We have 10 crystals of two elements, and we want the one whose effective electron mass comes to 0.31 mₑ, give or take 0.01 mₑ. Each candidate gets its own LDA calculation in FLEUR MaX-R8.1. We took the structures as relaxed with PBEsol and did not relax them again.

Earlier calculations give us the band gap of every candidate, as listed here:

```
candidate	structure	band gap (eV)
K2Te	antifluorite	2.034
SrO	rock salt	3.150
CsAu	CsCl type	0.794
MgTe3	P-42_1m	0.386
GaN	wurtzite	1.949
CdF2	fluorite	2.769
NaCl	rock salt	4.782
LiF	rock salt	8.977
ZnSe	zinc blende	1.096
CsCl	rock salt	4.589
```

Earlier results for crystals of two elements show that those with a larger band gap mostly have a larger effective electron mass, and we use this to guide the choice.

The first candidate is SrO, which gives 0.50 mₑ. The result exceeds the target, so a smaller band gap is needed. ZnSe has 1.096 eV and gives 0.08 mₑ. If we draw a straight line through the last two points, the target sits near a band gap of 2.221 eV. The nearest remaining candidate is K2Te, at 2.034 eV, which gives 0.28 mₑ. This is below the target. The next crystal is CdF2, whose band gap of 2.769 eV is larger. It gives 0.37 mₑ. After four runs, the picture is this. Based on our results and the rule behind the search, the wanted crystal should have a band gap between 2.034 eV and 2.769 eV. When we check the untried candidates, not one of them has a band gap in that interval. So we close the search without finding it. For reference, the closest value we saw was K2Te's, 0.28 mₑ.